**Search over share of Ba replaced by Sr for a wanted volume per atom of BaO2 (I4/mmm)**

The share of Ba replaced by Sr at which the volume per atom of BaO2 (I4/mmm) reaches 14.42 Å³, within 0.10 Å³, was determined by calculations with PBEsol in Quantum ESPRESSO. The answer has to be looked for among 0, 25, 50, 75 and 100 %, since runs are possible at these settings only.

At 25 %, the first run gave 15.68 Å³. Too high a value was obtained, and one run does not show which way to go. A second run at 50 % gave 15.10 Å³. A straight line through the last two runs reaches the target at about 79 %. The nearest available setting, 75 %, was run next and gave 14.37 Å³. This lies within the tolerance, and the search was stopped after three runs.